Calculations in UPET with PET-OMAD-S are used here. They should find the biaxial strain in the (110) plane at which TiO2 (Fd-3m) reaches a mean nearest-neighbour distance of 1.8016 Å, within 0.0008 Å. We may pick from -2.25, -1.5, -0.75 and 0 %. No other setting can be run.

First try: 0 %. This gives 1.8036 Å. We know that stretching a crystal usually moves its atoms apart. The current value is too high. This points to -1.5 % as the next setting. The result is 1.7964 Å. Draw a straight line through the last two results. It hits the target at about -0.42 %. We run the nearest setting, -0.75 %, and get 1.7998 Å. No setting meets the tolerance. The target of 1.8016 Å lies between the results for -0.75 % and 0 %, which are neighbours. Neither is close enough. The closest is -0.75 %, with 1.7998 Å. A straight line between the two results reaches the target at about -0.39 %.